**Finding a crystal with a chosen density among crystals of space group Pmm2**

Among 8 crystals of space group Pmm2, I looked for one with a density of 7.5 g/cm³, within 0.2 g/cm³. I calculated the density with SevenNet-l3i5 in SevenNet 0.13.0, one candidate at a time. I already had the mean atomic mass of each candidate. The list follows.

```
candidate    mean atomic mass (u)
AlBiAsP                     85.46
Ni3Ag2AuSn2                103.28
Ti2VWSi4                    55.36
AlGaCu6                     59.75
Cu5Ag7Sn3Sb                 96.92
Ni6Sn2BiSb                  92.03
Y2Zn4CoPb4                 120.64
Ga4Sb3As                    89.89
```

I chose candidates using a trend from earlier results for crystals of space group Pmm2. Within this group, a higher mean atomic mass is mostly accompanied by a higher density. The search began with Ni6Sn2BiSb, which gave a density of 9.4 g/cm³. The value lies above the target, so I went on to AlGaCu6, whose mean atomic mass is lower (59.75 u). It gave 8.0 g/cm³. Since the result was too high, the next candidate needed a lower mean atomic mass. I chose Ti2VWSi4, with 55.36 u, and got 6.3 g/cm³. After three runs, I stopped the search without a match. Judging from the results so far and the rule that guided the search, the wanted crystal should have a mean atomic mass between 55.36 u and 59.75 u, but none of the untried candidates lies in that range. The closest result was that of AlGaCu6, at 8.0 g/cm³.